Number of layers as a route to a target band gap in GeSe (Pnma)

At which number of layers does the band gap of GeSe (Pnma) reach 1.345 eV, within 0.009 eV? Calculations with HSE06@PBE in GPAW answer this. Prior to the calculations, rev-vdW-DF2 was used to relax the crystal structures. Runs could be performed at 1, 2, 3 and 4 layers and at no other settings.

To begin with, a run at 1 layer gives 1.495 eV. With the first run placed at the extreme end of the range and its result too high, the search could only move in one direction. 3 layers was therefore tried next, giving 1.346 eV. Since this is within the tolerance of the target value, the search was complete after two runs.